The question was which of 14 crystals that contain zinc had a band gap of 1.399 eV, within 0.200 eV. It was answered by PBE+rVV10L calculations in VASP 6.6.1, one candidate after another. Relaxed structures were taken from prior PBE calculations.

Each candidate's mean atomic mass was known beforehand, as listed here.

```
candidate          mean atomic mass (u)
ZnSiSbAs (R3m)                    72.54
Zn6SeS5 (P3m1)                    52.63
ZrZnCu2S4 (I-4)                   51.49
Zn2SiSnO6 (Cm)                    37.35
Zn2SnTe3 (I4/mmm)                105.38
ZnCdTe2 (R3m)                    108.25
ZnCd2Te3 (I-4m2)                 112.17
ZnNi3O4 (Pm-3n)                   38.18
MgZnF4 (I4_1/amd)                 27.61
ZnCdPt2F12 (P-1)                  49.75
CaZnF4 (I4_1/amd)                 30.24
ZnAl2S4 (spinel)                  35.37
ZnHgF4 (I4_1/amd)                 56.99
ZnSiO3 (C2/m)                     28.29
```

Candidates were chosen using a trend seen in earlier results for crystals that contain zinc, where a higher mean atomic mass mostly came with a smaller band gap.

The search began with ZnAl2S4, whose band gap came out as 2.430 eV.

Being too high, this pointed to a crystal with a higher mean atomic mass. The choice was ZnHgF4, with 56.99 u, and it gave 1.503 eV.

The search ended here, since this crystal was the one being looked for.